Find, among 11 crystals of space group C2/m that contain oxygen, one with a minimum direct gap of 4.27 eV within 0.10 eV. Each candidate is calculated in turn with HSE06 in the unnamed code. Structures: relaxed with r2SCAN before the calculations reported here. For each candidate, the mean atomic mass is given:

| candidate | mean atomic mass (u) |
|---|---|
| Y2Si2O7 | 31.45 |
| SnO2 | 50.24 |
| Ga2O3 | 37.49 |
| Ba2Nb2O7 | 52.04 |
| Y2InCu3O6 | 48.27 |
| Sr2Nb2O7 | 43.00 |
| Y4PIO4 | 57.75 |
| Mg2Nb2O7 | 31.49 |
| Y2ScAg3O6 | 53.53 |
| NbGaO4 | 37.77 |
| Ca2Nb2O7 | 34.36 |

Earlier results for crystals of space group C2/m that contain oxygen show mean atomic mass and minimum direct gap mostly moving in opposite directions: a higher mean atomic mass, a smaller minimum direct gap. The next candidate is chosen accordingly.

1. The search begins with Mg2Nb2O7, giving 5.14 eV.
2. To bring the value down, we choose a higher mean atomic mass. Ga2O3 has 37.49 u and gives 4.20 eV.

This crystal meets the tolerance and ends the search.